The question was at which strain along [001] under uniaxial stress the band gap of InAlSb2 (P-4m2) reaches 1.019 eV, to within 0.006 eV. I've tried to answer it with G0W0@LDA calculations in ABINIT 10.8.3. Bear in mind that the structures were relaxed with a different method, PBEsol, before these runs. We can run at 0, +0.8, +1.6 and +2.4 %, but not at anything in between or beyond those.

At 0 %, the starting point, the result was 1.051 eV. The first run used a setting at one end of the range, and its result was too high. That leaves only the settings on one side, so I tried +0.8 % next, which gave 1.015 eV. That falls within the tolerance, so no further runs were needed. Exactly 1.019 eV would, by interpolation between the runs, correspond to about +0.711 %.